**Finding a crystal with a chosen mean nearest-neighbour distance among crystals of space group P6_3/m**

Which of 10 crystals of space group P6_3/m has a mean nearest-neighbour distance of 1.799 Å, within 0.010 Å? To find out, the mean nearest-neighbour distance was calculated for one candidate after another with MACE-MPA-0+D3(BJ) in MACE. The mean atomic mass of each candidate is already known and is listed in the table below.

| candidate | mean atomic mass (u) |
|---|---|
| SiP2O7 | 20.2 |
| Si3Sb2O9 | 33.7 |
| Si3Bi2O9 | 46.2 |
| Si3As2O9 | 27.0 |
| La2Si3O9 | 36.1 |
| Ge3N4 | 39.1 |
| Ge3Sb2O9 | 43.2 |
| Si3N4 | 20.0 |
| Sn3N4 | 58.9 |
| NaMo3Se3 | 78.3 |

Among crystals of space group P6_3/m, previous results show that the mean nearest-neighbour distance is mostly larger where the mean atomic mass is higher, so the choice was guided by the mean atomic mass. The calculation for Si3As2O9, the first candidate, gives 1.661 Å. The value is below the target, so the next candidate has a higher mean atomic mass. This is Si3Sb2O9 (33.7 u), which gives 1.687 Å. The last two results give a linear estimate of about 62.6 u for the mean atomic mass. Among those left, Sn3N4 comes nearest at 58.9 u, and its result is 2.036 Å. Based on a straight line through the last two results, the mean atomic mass needed is about 41.8 u. The closest remaining candidate is Ge3Sb2O9 (43.2 u), giving 1.794 Å. This is within the tolerance, so this crystal is the one that was being looked for.